**The strain along [001] under uniaxial stress at which Co2PdPtSi2 (P-4m2) reaches a desired density**

At which strain along [001] under uniaxial stress does the density of Co2PdPtSi2 (P-4m2) reach 9.67 g/cm³, within 0.01 g/cm³? Calculations with PET-OMAD-S in UPET answer this. Each candidate setting must come from this list: 0, +1.5, +3 and +4.5 %.

A first calculation at 0 % yields 9.89 g/cm³.

The current value is too high. It is known that stretching a crystal usually lowers its density, so the search shifts to +3 % and finds 9.75 g/cm³.

A linear estimate places the target around +4.7 %. We take the nearest setting, +4.5 %, and obtain 9.67 g/cm³.

This one is within the tolerance, and the search finishes.